## Looking through crystals of space group Pmma for a target density

The goal here is to find, among 11 crystals of space group Pmma, a crystal with a density of 9.47 g/cm³, within 0.40 g/cm³. Each candidate is calculated separately with PET-OMat-S in UPET 0.3.1.

Here are the candidates with their mean atomic mass, which is known in advance.

| candidate | mean atomic mass (u) |
|---|---|
| SiGeO4 | 27 |
| IrW | 188 |
| RhW | 143 |
| ZrHfCu2 | 99 |
| InAg | 111 |
| NaLiBi2Te4 | 120 |
| CoW | 121 |
| TaWO5 | 64 |
| HfWO5 | 63 |
| LiZnFe2As2 | 56 |
| CuAuSn2 | 124 |

In earlier results for crystals of space group Pmma, the mean atomic mass and the density mostly rise together, so a higher mean atomic mass points to a higher density. This guides the choice.

The first candidate is IrW, with a density of 20.55 g/cm³. Too high. The next choice is ZrHfCu2, with a lower mean atomic mass of 99 u, and it yields 9.55 g/cm³. The search ends here, as this crystal matches what we were looking for.